The target is a lattice parameter a of 5.7184 Å ± 0.0500 Å for Si2Sn (I4_1/amd). The share of Sn replaced by C is varied, and each setting is evaluated with PET-OMat-S in UPET. Runs can be carried out at 0, 25, 50, 75 and 100 % and at no other settings.

Starting at 100 % gave 4.6525 Å. A value that was too low was obtained with the first run, which used an extreme setting. Settings on one side only are left to be tried. 50 % was run next and yielded 5.3399 Å.

Joining the last two results by a straight line puts the target at roughly 22 %. At 25 %, the nearest available setting, the result was 5.5853 Å. A linear estimate from the last two results places the target near 11 %. The closest available setting is 0 %, which gave 5.8524 Å. Neither 0 % nor 25 % gives a result within the tolerance of the target, although 5.7184 Å lies between the two. No further settings are available between them. The best result is 5.5853 Å, obtained with 25 %, and the target corresponds to about 13 % on a straight line between the two results.